# The volume per atom of crystals that contain iron: a targeted search

Which of 11 crystals that contain iron has a volume per atom of 11.56 Å³, within 0.01 Å³? The volume per atom was calculated for one candidate at a time with MEAM in LAMMPS.

The known mean atomic masses of the candidates are as follows.

```
candidate,structure,mean atomic mass (u)
Fe2Co3Ni5,P4/mmm,58.20
FeCo,Cmme,57.39
Fe2CoNi2,P4/m,57.60
MnFe2,Fmmm,55.54
CrFe2CoNi8,P4/mmm,57.68
Fe2Co3Ni,Pmm2,57.86
Fe2CoNi3,C2,57.78
FeCo2,P-3m1,57.90
Fe2Co3Ni2,I4mm,57.98
MnFe4Co3,Cmm2,56.89
Mn2FeCo9,P4/mmm,58.01
```

In earlier results for crystals that contain iron, crystals with a higher mean atomic mass have mostly shown a smaller volume per atom. This observation is used to choose among the candidates. The value obtained for Fe2CoNi3, the starting candidate, is 11.36 Å³. As the result falls short of the target, the search moves to a lower mean atomic mass. The next candidate, MnFe4Co3 (56.89 u), yields 11.52 Å³. The next candidate is MnFe2, selected for its lower mean atomic mass of 55.54 u, since the previous value was too low. Its result is 11.89 Å³. No untried candidate has a mean atomic mass in the range from 55.54 u to 56.89 u, which is where the results so far and the guiding rule place the wanted crystal. The search therefore stops here. The nearest value obtained was 11.52 Å³, for MnFe4Co3.